At which thickness of a film with (11-20) faces does the density of states near the Fermi level of ZrHfN2 (P-6m2) come to 0.56 states/eV per atom within 0.01 states/eV per atom? This was determined from a series of WC calculations performed with SIESTA. All calculations used structures that had been relaxed beforehand with PBE. Runs are available at 4.8, 6.3, 7.9 and 9.5 Å and at no other settings.

At 4.8 Å, the calculated value is 0.63 states/eV per atom. Since the first run was made at an extreme setting and the value obtained was too high, the remaining settings all lie on one side. Of these, 7.9 Å is the next, and it gives 0.54 states/eV per atom. The results at 4.8 Å and 7.9 Å enclose the target. A run at the intermediate setting 6.3 Å gives 0.57 states/eV per atom. This meets the target within the tolerance, and the search is therefore complete.